Using PBEsol in VASP, candidates from 10 crystals of space group P4mm that contain platinum are calculated one after another until one has a density of 15.981 g/cm³, within 0.200 g/cm³. Each candidate's mean atomic mass is known beforehand, as listed below.

| candidate | mean atomic mass (u) |
|---|---|
| Fe2Co3Pt3 | 109.22 |
| CoCuPtMo9 | 98.43 |
| Al3NiCuPt | 66.38 |
| MnCoPdPt | 103.84 |
| MnNi9PtRu | 73.28 |
| AlGaPdPt | 99.55 |
| MnCoNi3Pt3 | 109.40 |
| Fe2Co3Cu2Pt7 | 127.22 |
| MnFe6CoPt2 | 83.91 |
| Fe5Co3NiPt | 70.98 |

Earlier results for crystals of space group P4mm that contain platinum show that those with a higher mean atomic mass mostly have a higher density. This guides the choice here.

The first candidate is Al3NiCuPt. Its density comes out at 8.478 g/cm³. To bring the value up, MnCoNi3Pt3 follows, whose mean atomic mass of 109.40 u is higher. Result: 14.435 g/cm³. A linear estimate gives a mean atomic mass of about 120.56 u. The closest remaining candidate is Fe2Co3Cu2Pt7, at 127.22 u, with 16.046 g/cm³. This is the crystal the search was for, and no further candidate is checked.